V2WO6 (P4_2/mnm): finding the biaxial strain in the (001) plane that gives a chosen mean nearest-neighbour distance

At what biaxial strain in the (001) plane does the mean nearest-neighbour distance of V2WO6 (P4_2/mnm) reach 1.924 Å, within 0.001 Å? Calculations with r2SCAN in the unnamed code answer this question. Calculations can be run only at the settings -2.4, -1.6, -0.8 and 0 %.

The first run, at -2.4 %, gives 1.916 Å. The value so far is too low. It is known that stretching a crystal usually moves its atoms apart. The next setting is therefore -0.8 %, on the side this points to. It gives 1.930 Å. The last two runs define a straight line. It meets the target at roughly -1.49 %, so the next run is at -1.6 %. The value is 1.924 Å. This value is close enough to the target of 1.924 Å. No further run is needed.